The task is to find the share of N replaced by C that brings the density of states near the Fermi level of TaNbN2 (Pmm2) to 0.64 states/eV per atom within 0.03 states/eV per atom. I use PBE in CP2K 2026.2 for each run. The settings available to me are 0, 25, 50, 75 and 100 %, and nothing in between.

A first run at 25 % yields 0.35 states/eV per atom.

The value is below the target. To learn which direction raises it, I run a second point at 50 % and get 0.51 states/eV per atom.

I draw a straight line through the last two results. It meets the target near 70 %, so I run at 75 %, the closest setting, and get 0.65 states/eV per atom.

That is close enough to the target of 0.64 states/eV per atom, and I stop.